For CuO (P4_2/mmc), the aim is to locate the pressure at which the density equals 6.324 g/cm³ within 0.020 g/cm³. The runs below were done with PET-MAD-S 1.6 in UPET 0.3.1. For this question the available runs cover 0, 2, 4, 6 and 8 GPa only.

The search begins at 0 GPa, where the result is 6.182 g/cm³. Given that pressure raises the density, a result that is too low calls for a move toward 4 GPa. The run there gives 6.356 g/cm³.

As the target sits between the results at 0 GPa and 4 GPa, the next calculation uses 2 GPa from within that range, with the result 6.270 g/cm³. The search ends without a setting inside the tolerance. The target of 6.324 g/cm³ lies between the results for 2 GPa and 4 GPa, which are neighbours among the available settings, but both miss it. The closest is 4 GPa, with 6.356 g/cm³. Interpolating linearly between them places the target at roughly 3.3 GPa.